I wanted to find out which of 12 crystals of space group F-43m had a bulk modulus of 310.70 GPa, within 7.00 GPa. The candidates were calculated one at a time with SevenNet-0+D3(BJ) in SevenNet. Before the search, the formation energy of each candidate was collected from earlier calculations:

```
candidate,formation energy (eV/atom)
ZrSi5N8,-1.0528
Mg4SiSnO8,-2.6093
MgZnIn4O8,-1.7943
MgZnGa4O8,-2.0611
Li6PIO5,-2.2103
Si5SnN8,-0.8468
MgGa4CdO8,-1.9770
BaSrZrTiO6,-3.2851
HfSi5N8,-1.1112
SrTaSbO6,-2.4487
MgZnAl4O8,-2.9147
SiGe5N8,-0.2833
```

Earlier results showed a trend for crystals of space group F-43m: those with a higher formation energy mostly had a higher bulk modulus. This guided which candidate was tried.

The first calculation was for MgZnAl4O8, and the result was 188.80 GPa.

Since the result was below the target, I moved to a higher formation energy and took MgZnIn4O8 (-1.7943 eV/atom). This gave 138.45 GPa.

The result for MgZnIn4O8 did not follow the rule of thumb and moved away from the target. Other factors besides the formation energy must have played a part, and the search went on. Because the result was too low, the search turned to a higher formation energy. Si5SnN8, with a formation energy of -0.8468 eV/atom, gave 307.31 GPa.

The search finished with Si5SnN8, whose result of 307.31 GPa met the target after three runs.